## Crystals of space group Cmmm: selection by maximum instantaneous d-shell moment

For 15 crystals of space group Cmmm, the question is which one reaches a maximum instantaneous d-shell moment of 2.40 μB within 0.10 μB. One candidate after another is calculated with PBEsol+DMFT, using w2dynamics. Structural relaxation preceded the calculations and was carried out with PBEsol. The calculations assume a paramagnet at 600 K. Earlier calculations give the maximum lasting d-shell moment of each candidate, as listed below.

```json
[
  {"candidate": "Zn2CdCo6Si3", "max. lasting moment of a d shell (μB)": 0.2},
  {"candidate": "TiVO4", "max. lasting moment of a d shell (μB)": 0.9},
  {"candidate": "AuPd3", "max. lasting moment of a d shell (μB)": 0.1},
  {"candidate": "BaMn3O4", "max. lasting moment of a d shell (μB)": 4.7},
  {"candidate": "Cr5Fe", "max. lasting moment of a d shell (μB)": 1.1},
  {"candidate": "CdCo6Hg2Si3", "max. lasting moment of a d shell (μB)": 0.2},
  {"candidate": "MnPt5", "max. lasting moment of a d shell (μB)": 3.9},
  {"candidate": "NbGe3O8", "max. lasting moment of a d shell (μB)": 0.2},
  {"candidate": "NbSi3O8", "max. lasting moment of a d shell (μB)": 0.2},
  {"candidate": "AgPd3", "max. lasting moment of a d shell (μB)": 0.1},
  {"candidate": "Al3Fe5", "max. lasting moment of a d shell (μB)": 2.1},
  {"candidate": "CrCu5", "max. lasting moment of a d shell (μB)": 4.0},
  {"candidate": "V2ZnAl5", "max. lasting moment of a d shell (μB)": 0.4},
  {"candidate": "MnIr5", "max. lasting moment of a d shell (μB)": 1.7},
  {"candidate": "Cr5Co", "max. lasting moment of a d shell (μB)": 0.9}
]
```

Among crystals of space group Cmmm, a larger maximum lasting d-shell moment has mostly gone with a larger maximum instantaneous d-shell moment in earlier results. The choice of candidate follows this.

The search starts with AgPd3, whose maximum instantaneous d-shell moment is found to be 0.69 μB.

Too low a result leads to Al3Fe5, a candidate with a larger maximum lasting d-shell moment (2.1 μB). The calculation gives 2.44 μB.

This crystal is therefore the one sought, and the search ends.